ThTc2Si2 (I4/mmm): vary biaxial strain in the (001) plane until the density is 8.988 g/cm³ (tolerance 0.008 g/cm³). Calculated with r2SCAN using the unnamed code. Runs are available only at -1.6, -0.8, 0, +0.8 and +1.6 %.

Start at 0 %. Result: 9.036 g/cm³. +0.8 % was chosen next because stretching a crystal usually lowers its density and the value so far is too high. It gives 8.987 g/cm³. That meets the tolerance. No further runs needed.